Search over the biaxial strain in its plane for a specified mean nearest-neighbour distance in W3Se5S (single layer)

At what biaxial strain in its plane does the mean nearest-neighbour distance of W3Se5S (single layer) reach 2.490 Å, to within 0.001 Å? This is answered with a series of GFN1-xTB calculations in tblite 0.8.0. Only the settings 0, +0.5, +1 and +2 % are available for runs in this workflow.

We start at 0 %, which gives 2.476 Å. Because stretching a crystal usually moves its atoms apart and the current value is too low, the workflow selects +1 % as the next setting. It returns 2.483 Å. A straight line through the last two runs reaches the target at about +2.00 %. The nearest available setting is +2 %, which gives 2.490 Å. That is within the tolerance of the target value, and no further runs are needed.